### Tuning the Poisson's ratio of ZnHg2Te3 (Imm2) by share of Te replaced by S

Using the unnamed code with r2SCAN, we search for the share of Te replaced by S giving ZnHg2Te3 (Imm2) a Poisson's ratio of 0.328, within 0.002. Any run has to use one of 0, 33.3, 66.7 and 100 %.

First, at 33.3 %: 0.337. The value is above the target. With only one point, the direction is unclear, so we try 100 % and get 0.360. Drawing a straight line through the last two points puts the target near 7 %. We run the closest available setting, 0 %, and get 0.329. With 0.329 at 0 %, the target of 0.328 is met after three runs.